This brief searches 10 crystals that contain lithium for one whose band gap is 4.5 eV, to within 0.2 eV. Each candidate is calculated in turn with PBE0@PBE, using GPAW 26.7.0. Before these calculations, all structures were relaxed with PBEsol.

The table below lists the mean atomic mass of each candidate, which is already known.

<table>
<tr><th>candidate</th><th>mean atomic mass (u)</th></tr>
<tr><td>LiBiSe2 (R-3m)</td><td>93.5</td></tr>
<tr><td>LiNbO3 (C2/m)</td><td>29.6</td></tr>
<tr><td>LiNb2HO6 (R3)</td><td>29.0</td></tr>
<tr><td>LiTaS3 (R3c)</td><td>56.8</td></tr>
<tr><td>Li3AlGa2S5O (Cm)</td><td>30.3</td></tr>
<tr><td>Li2ZrTeO6 (R3)</td><td>32.9</td></tr>
<tr><td>LiCl (wurtzite)</td><td>21.2</td></tr>
<tr><td>Li4GeO4 (P-1)</td><td>18.3</td></tr>
<tr><td>KLiTaNbSe6 (R3)</td><td>79.4</td></tr>
<tr><td>KLiTa2Se6 (R3)</td><td>88.2</td></tr>
</table>

Among crystals that contain lithium, a higher mean atomic mass mostly goes with a smaller band gap, according to earlier results. The search uses this to choose the next candidate.

The search begins with LiCl. Its band gap is 8.1 eV. Since the value is too high, we turn to KLiTaNbSe6, with a higher mean atomic mass of 79.4 u. The result is 1.8 eV. Next comes LiTaS3, whose mean atomic mass of 56.8 u is closest to the linear estimate of 54.5 u. Its result is 1.9 eV. The result lies below the target. The next candidate therefore has a lower mean atomic mass: LiNb2HO6, at 29.0 u, which gives 5.6 eV. A linear estimate based on the last two results points to a mean atomic mass of about 37.3 u, and Li2ZrTeO6, the nearest remaining candidate at 32.9 u, yields 5.5 eV. The search ends here without a match. From the results so far and the rule that guided the search, the wanted crystal should have a mean atomic mass between 32.9 u and 56.8 u, but none of the untried candidates falls in that range. The closest result came from Li2ZrTeO6, at 5.5 eV.